# Which of the crystals that contain nitrogen has the wanted mean nearest-neighbour distance?

We have 10 crystals that contain nitrogen and want one with a mean nearest-neighbour distance of 1.7037 Å, within 0.0200 Å. The mean nearest-neighbour distance is calculated for one candidate at a time, with LDA using VASP 6.6.1. For each candidate we already know the mean atomic mass, as the following table shows.

```
candidate   structure  mean atomic mass (u)
ScGaIn4N6        P3m1                  54.8
Sc4AlInN6        Cmmm                  33.8
Mg4SiGe3N8         P1                  28.5
B4PN3            P3m1                  14.5
GaB2PN2          P3m1                  25.1
B4SbN3          P-6m2                  25.9
TiTa2N         P4/nmm                 105.9
HfSiN2O            Cc                  50.1
Nb2CN            Pmmn                  53.0
Sc2AlInN4        Pmm2                  36.0
```

Since earlier results for crystals that contain nitrogen show that a higher mean atomic mass mostly goes with a larger mean nearest-neighbour distance, we can use the mean atomic mass to guide the choice. For the first candidate, ScGaIn4N6, the mean nearest-neighbour distance is 2.0701 Å. This is above the target. A lower mean atomic mass should help. B4PN3 has a mean atomic mass of 14.5 u, and its result is 1.5973 Å. Joining the last two results with a straight line points to a mean atomic mass near 23.6 u. The closest remaining candidate is GaB2PN2, at 25.1 u, which yields 1.6400 Å. A straight line through the last two results puts the target at a mean atomic mass of about 40.9 u. Of the remaining candidates, Sc2AlInN4 comes nearest, with 36.0 u, and gives 2.1519 Å. A linear estimate from the two most recent results suggests a mean atomic mass of roughly 26.5 u. The closest candidate left is B4SbN3, at 25.9 u, which yields 1.7174 Å. That is close enough to 1.7037 Å, and the search ends with this crystal.